The question was which of 13 crystals that contain germanium has a band gap of 3.63 eV, to within 0.20 eV. I calculated the band gap for one candidate at a time with HSE06@PBE in GPAW. The crystal structures themselves come from an earlier relaxation with r2SCAN.

For guidance, the table below gives the known mean atomic mass of each candidate.

```
candidate	structure	mean atomic mass (u)
MgGe2SnO7	C2	36.39
Si11GeN16	P1	21.63
CsGeCl3	cubic perovskite	62.38
Ge4Te3Se	C2/m	94.04
HfSi4GeN8	Pm	33.97
GePbTeS	R3m	109.87
GeTe	R3m	100.11
Cs2GeH6	Fm-3m	38.28
GeC	R-3m	42.32
SiGeSn2O8	Imm2	38.84
Si3GeO8	P3m1	23.74
Si2GeSn3O12	P2	37.61
Si2Ge	P3m1	42.93
```

Among crystals that contain germanium, a higher mean atomic mass usually goes with a smaller band gap, at least in earlier results. That steered which candidates I picked.

1. GePbTeS was calculated first and gave a band gap of 1.00 eV.
2. With the result too low, I turned to Ge4Te3Se, which has a lower mean atomic mass (94.04 u), and obtained 0.57 eV.
3. The result for Ge4Te3Se moved away from the target, against the rule of thumb, so the mean atomic mass is clearly not all that counts. Being below the target, this pointed towards a lower mean atomic mass, so I took Si2Ge next, with a mean atomic mass of 42.93 u, and got 1.06 eV.
4. Since the result is below the target, I picked Si11GeN16, whose mean atomic mass is lower, at 21.63 u. It came out at 5.94 eV.
5. Fitting a straight line to the last two results gives a mean atomic mass of 31.71 u or so for the target. Among the rest, HfSi4GeN8 is closest at 33.97 u, and its value came to 4.29 eV.
6. A linear estimate from the last two points suggests a mean atomic mass of roughly 38.91 u. The closest remaining candidate is SiGeSn2O8 at 38.84 u, which gave 3.62 eV.

So this is the crystal in question, and the search ended after six runs.